The search is for one of 10 crystals that contain gallium with a longitudinal speed of sound of 6.405 km/s, give or take 0.100 km/s. Each candidate is calculated in turn with HSE06 in VASP. The table below collects the mean nearest-neighbour distance of each candidate, taken from earlier calculations.

| candidate | structure | mean nearest-neighbour distance (Å) |
|---|---|---|
| GaBiSeO6 | P312 | 1.88 |
| Ga2CdSiAs4 | I-42m | 2.42 |
| Al4GaSb2As3 | I-4m2 | 2.53 |
| GaBiSO6 | P312 | 1.78 |
| Mg2AlGa3O8 | R-3m | 1.95 |
| GaCuSe2 | I-42d | 2.43 |
| Al4GaAs3P2 | I-4m2 | 2.41 |
| GaBiTeO6 | P312 | 1.98 |
| GaN | wurtzite | 1.95 |
| Ga2SiSe | I-42d | 2.43 |

For crystals that contain gallium, earlier results show that mean nearest-neighbour distance and longitudinal speed of sound tend to move in opposite directions: a larger mean nearest-neighbour distance mostly means a lower longitudinal speed of sound. We use this to pick the next candidate.

GaCuSe2 goes first, and its longitudinal speed of sound comes out at 4.423 km/s. That is too low, so the next pick has a smaller mean nearest-neighbour distance: Mg2AlGa3O8, at 1.95 Å. It gives 8.045 km/s. That is too high, so the next pick has a larger mean nearest-neighbour distance: Al4GaAs3P2, at 2.41 Å. It gives 6.379 km/s. That settles it: this crystal is the one we were after.